We wanted to find the biaxial strain in the (0001) plane at which Hf3Se5S (R3) had an effective electron mass of 0.55 mₑ, give or take 0.01 mₑ. For that we ran optB88-vdW in CP2K 2026.2. Only the settings -1, -0.5, 0, +0.5 and +1 % are admissible for the calculations.

We opened with a run at +0.5 %. It returned 0.52 mₑ. The value was below the target, but a single point did not show the direction, so we tried 0 % next and got 0.50 mₑ. Going by a straight line through the two latest results, the target sat at roughly +1.25 %. The closest setting on offer was +1 %, which came out at 0.55 mₑ. That was within the tolerance, so we stopped there.